The task is to find the biaxial strain in the (001) plane at which BaS (rock salt) has a density of 4.084 g/cm³, within 0.005 g/cm³, using SevenNet-l3i5 in SevenNet 0.13.0. The choice is limited to 0, +0.5, +1 and +1.5 %, since runs are possible only there.

Starting at 0 %, the value is 4.178 g/cm³. +0.5 % comes next and gives 4.147 g/cm³. It was chosen because the value so far is too high and stretching a crystal usually lowers its density. Through the last two results, a straight line meets the target at about +1.52 %, so the next run is at +1.5 %. It gives 4.086 g/cm³. That is close enough to 4.084 g/cm³. The search needed three runs in all.